The target is a band gap of 5.99 eV, with a tolerance of 0.10 eV, and the candidates are 9 crystals that contain beryllium. Their band gap is calculated one by one with PBEsol in VASP 6.6.1. The formation energy of each candidate, known from earlier calculations, is listed in the table below.

```
candidate  structure  formation energy (eV/atom)
MgBe2B2O6       Pnnm                      −2.457
BeB12C2         R-3m                      −0.036
MnBe2       P6_3/mmc                      −0.264
Be5CdSe6        P3m1                      −0.691
BeS         wurtzite                      −1.094
Pr3BePS4       P-43m                      −1.507
ZnBeHgTe3         Cm                      −0.275
BeAg2SiO4         Pc                      −1.788
MgBe2PN         C2/m                      −0.598
```

For crystals that contain beryllium, it is known from earlier results that the formation energy and the band gap mostly move in opposite directions: those with a higher formation energy tend to have a smaller band gap. This served as a guide in choosing.

As a starting point, BeS is calculated, giving a band gap of 3.45 eV. Since the result lies below the target, the next candidate should have a lower formation energy. This is BeAg2SiO4, with −1.788 eV/atom, and its calculation gives 0.95 eV. Against the rule of thumb, BeAg2SiO4 lies further from the target than the previous candidate. Evidently the formation energy is not all that counts, and further candidates are considered. Since the result lies below the target, the next candidate should have a lower formation energy. This is MgBe2B2O6, with −2.457 eV/atom, and its calculation gives 6.02 eV. This crystal is therefore the one that was sought, found after three runs.